## Finding the biaxial strain in the (001) plane that gives ZrTiGe2O8 (P2) a chosen volume per atom

The task: find the biaxial strain in the (001) plane at which ZrTiGe2O8 (P2) has a volume per atom of 11.98 Å³, give or take 0.01 Å³. Calculations with PBE, run in VASP 6.6.1, will answer it. Keep in mind that runs can only be done at the following settings: -1.5, -0.75, 0, +0.75 and +1.5 %.

As a first run, we take 0 %. This gives 12.02 Å³.
So far the value is too high. Since stretching a crystal usually gives it more volume, the next setting should lie on the side this points to, so we try −1.5 %. It gives 11.91 Å³.
Using a straight line through the two latest results, the estimate is about −0.55 %. The closest setting we can use is −0.75 %, and it yields 11.96 Å³.
The search ends without a match. The target of 11.98 Å³ lies between the results for −0.75 % and 0 %, which are neighbouring settings, but neither result is within the tolerance. The closer one is −0.75 %, with 11.96 Å³. A straight line between the two results reaches the target at about −0.50 %.